Our task is to find, among 9 crystals of two elements, a crystal whose effective hole mass equals 0.185 mₑ within 0.010 mₑ. Calculations with PBE+D3(BJ) in PySCF are carried out for one candidate at a time. Before these calculations, the structures were relaxed with a different method, PBEsol.

The table below lists the band gap of the candidates, as obtained in earlier calculations.

| candidate | structure | band gap (eV) |
|---|---|---|
| InP | zinc blende | 0.62 |
| GaP | wurtzite | 1.39 |
| CdTe | zinc blende | 0.84 |
| BP | wurtzite | 1.11 |
| AlSb | zinc blende | 1.23 |
| GaN | wurtzite | 1.93 |
| InP | wurtzite | 0.71 |
| AlN | wurtzite | 4.30 |
| AlP | wurtzite | 2.07 |

Earlier results for crystals of two elements show that those with a larger band gap mostly have a larger effective hole mass as well. This guides the choice of the next candidate. We begin with CdTe, for which the calculation gives 0.158 mₑ. Too low a value calls for a larger band gap. The next candidate is AlSb, at 1.23 eV, and it yields 0.183 mₑ. This crystal is therefore the one sought, and the search ends here.